The aim is to find the strain along [001] under uniaxial stress at which the volume per atom of Al4GaAs5 (Cm) reaches 22.136 Å³, within 0.020 Å³. Calculations with PET-MAD-S 1.6+D3(BJ) in UPET are used to answer this. Calculations are available only at the settings -3, -2, -1 and 0 %.

A first calculation at 0 % gives a value of 22.556 Å³. At this stage the value was too high. It is known that stretching a crystal usually gives it more volume. The search therefore turned to -2 %, and the result was 22.277 Å³.

A straight line through the last two runs reaches the target at about -3.0 %. The nearest available setting is -3 %, which gives 22.144 Å³. Since this value is within the tolerance of the target value, no further runs are needed.

Each run mentioned above appears in the table below, listed in the order of its calculation.

```
strain (%)	volume per atom (Å³)
0	22.556
-2	22.277
-3	22.144
```